At which biaxial strain in the (001) plane does the Drude plasma energy of Ca (fcc) reach 3.66 eV, within 0.03 eV? We answer this with LDA calculations in Elk 10.4.9. A relaxation with PBEsol precedes these calculations and fixes the crystal structures. Our calculations admit no settings other than -4.5, -3, -1.5 and 0 %.

At 0 %, the starting point, the calculation yields 3.81 eV.

With the first run at the outermost setting and its value too high, all remaining settings lie on a single side. The calculation therefore continues with -1.5 %, which yields 3.65 eV.

The value falls within the tolerance, which concludes the search.

An interpolation between the runs puts the exact value of 3.66 eV near -1.41 %.